## A target ionisation energy among films that contain gallium

Target: an ionisation energy of 5.532 eV, within 0.030 eV. Candidates: 10 films that contain gallium. Each is calculated in turn with optB88-vdW in CP2K. Before these calculations, each structure was relaxed with r2SCAN. Known values of the band gap, from earlier calculations:

| candidate | crystal structure | film | band gap (eV) |
|---|---|---|---|
| GaInAs2(11-20) | R3m | 8.3 Å | 0.941 |
| GaCuO2(11-20) | R-3m | 5.9 Å | 0.615 |
| GaIn5N6(10-10) | P31m | 15.6 Å | 0.281 |
| GaIn4Sb5(100) | I-4m2 | 4.6 Å | 0.742 |
| Al4GaAs5(010) | Cm | 8.0 Å | 1.279 |
| AlGa3As2P2(010) | Cm | 3.9 Å | 1.853 |
| Al2GaAsP2(11-20) | P3m1 | 3.9 Å | 2.142 |
| Ga5AsP3N(100) | Imm2 | 3.8 Å | 0.571 |
| Ga4InP5(010) | Cm | 7.8 Å | 1.308 |
| AlGa2SbAs2(100) | I-4m2 | 8.2 Å | 0.799 |

Among films that contain gallium, a larger band gap has mostly gone with a higher ionisation energy in earlier results. The choice follows this trend.

For GaCuO2(11-20), the first candidate, the ionisation energy comes out as 5.035 eV. Too low. Next comes Al4GaAs5(010), with a larger band gap of 1.279 eV. Result: 5.494 eV. Linear estimate: a band gap of about 1.334 eV. Nearest remaining candidate: Ga4InP5(010), at 1.308 eV. Result: 5.552 eV. The result lies within the tolerance, so this is the crystal being sought.